For AlInAsP (R3m), the thickness of a film with (11-20) faces required to bring the minimum direct gap to 2.7 eV, within 0.1 eV, was established by a series of HSE06@PBE calculations with GPAW 26.7.0. All calculations were performed on geometries previously relaxed with PBEsol. The search is limited to the values 4.1, 8.1, 12.2 and 16.3 Å, at which calculations can be performed.

A first run at 8.1 Å gave 2.2 eV. As the result fell short of the target and one run does not indicate the direction, a second calculation was performed at 4.1 Å, yielding 2.7 eV. The target of 2.7 eV is thus met within the tolerance, and the search was concluded after two runs.